Suppose we need CaTi2PbO6 (R3m) with a mean nearest-neighbour distance of 1.978 Å, within 0.001 Å. Which biaxial strain in the (0001) plane achieves this? Calculations with PET-MAD-S 1.6 in UPET will tell. Calculations are available only at the following settings: -3, -2, -1 and 0 %.

The first run, at 0 %, gives 1.983 Å. Recall that stretching a crystal usually moves its atoms apart. The value so far being too high, the next run takes -1 %, and the result is 1.981 Å. That step went the right way but not far enough, so the next run is at -3 %, further on. It gives 1.974 Å. Drawing a straight line through the last two points gives an estimate of about -1.9 %. We run the nearest setting, -2 %, and get 1.978 Å. With this result inside the tolerance, the search ends after four runs.